### Reaching a wanted mean nearest-neighbour distance in Cs2InSbBr6 (Fm-3m): a scan of the biaxial strain in the (111) plane

For Cs2InSbBr6 (Fm-3m), the biaxial strain in the (111) plane is varied until the mean nearest-neighbour distance reaches 3.0649 Å within 0.0020 Å, with each run calculated by r2SCAN in the unnamed code. The choice is limited to -3, -2, -1 and 0 %, because runs were possible only at these settings.

The search begins at 0 %, and the result there is 3.0972 Å. Up to this point the value was too high. It is known that stretching a crystal usually moves its atoms apart, so the search moved to -1 % and obtained 3.0864 Å. The last two runs give a linear estimate of about -3.0 %. The nearest setting to this is -3 %, where the result is 3.0652 Å. This meets the target within the tolerance, which ended the search.